The question is simple: for which pressure does the refractive index at 589 nm of Rb2KNb3O9 (P3m1) come to 2.12, within a margin of 0.01? Calculations with r2SCAN (shifted to the revPBE0 gap) in VASP supply the answer. Any answer has to come from a short list, since runs are available at 0, 3, 6 and 12 GPa and nowhere in between.

At 0 GPa, the starting point, the result is 2.09. The search began at an extreme setting, and the result came out too low. That leaves settings on one side only. Trying 3 GPa next gives 2.12. This falls within the tolerance of the target, and the search ends after two runs.